This search determines which of 11 crystals of three elements reaches a c-axis lattice thermal conductivity at 300 K of 13.5 W/(m K) within 0.5 W/(m K). The c-axis lattice thermal conductivity at 300 K is obtained with PBEsol in VASP, for one candidate per run. For each candidate, the Debye temperature from earlier calculations is as follows.

```
candidate         elastic Debye temperature (K)
CdZnS2 (P-4m2)                           274.95
CaHgF4 (P4/mmm)                          290.12
RbSnAs (P6_3mc)                          193.66
MgSnN2 (R-3m)                            650.33
Al2SbP (P3m1)                            356.02
Y2SO2 (P-3m1)                            490.25
NaMgSb (P4/nmm)                          239.06
TlBiTe2 (R-3m)                           163.19
BeHgS2 (P3m1)                            277.09
AlIn2Sb3 (I-4m2)                         217.83
BaSb2O6 (P-31m)                          362.24
```

Among crystals of three elements, a higher Debye temperature has mostly gone with a higher c-axis lattice thermal conductivity at 300 K in earlier results. The next candidate is chosen on this basis.

For BeHgS2, the first crystal calculated, the c-axis lattice thermal conductivity at 300 K comes out as 1.5 W/(m K).

Below target. Selecting a higher Debye temperature: Y2SO2, Debye temperature 490.25 K, result 12.1 W/(m K).

The value is too low. MgSnN2, with its higher Debye temperature of 650.33 K, is calculated next and yields 13.7 W/(m K).

The search is complete: the crystal sought has been identified after three runs.